In this exercise we look among 8 crystals that contain silicon for one with an effective hole mass of 2.413 mₑ, within 0.070 mₑ. The effective hole mass is calculated for one candidate at a time with r2SCAN in GPAW. The structures entering these calculations come from an earlier relaxation with PBE. Before starting, we gather the band gap of each candidate from earlier calculations in the following table.

| candidate | structure | band gap (eV) |
|---|---|---|
| TiSiO4 | Cmmm | 1.51 |
| NbSi2BiO8 | I-4m2 | 1.23 |
| SiGeO4 | I4_1md | 3.38 |
| Si11Ge | Cm | 0.79 |
| Si2GeSnO8 | P1 | 3.58 |
| Si2Ge3SnN8 | Pm | 2.51 |
| SiTeO4 | Cmmm | 0.54 |
| Li2ZnSiGeO6 | P2 | 3.96 |

For crystals that contain silicon, earlier results suggest that a larger band gap mostly goes with a larger effective hole mass. This trend helps us decide which candidate to try next. The first candidate is Li2ZnSiGeO6, and the calculation gives 2.914 mₑ. The result lies above the target. Following the rule of thumb, we pick a crystal whose band gap is smaller, namely SiGeO4 (3.38 eV), and obtain 1.323 mₑ. A straight line through the last two results puts the target at a band gap of about 3.78 eV. Of the candidates left, Si2GeSnO8 is closest, at 3.58 eV. It gives 2.371 mₑ. This is the crystal we wanted, found after three runs.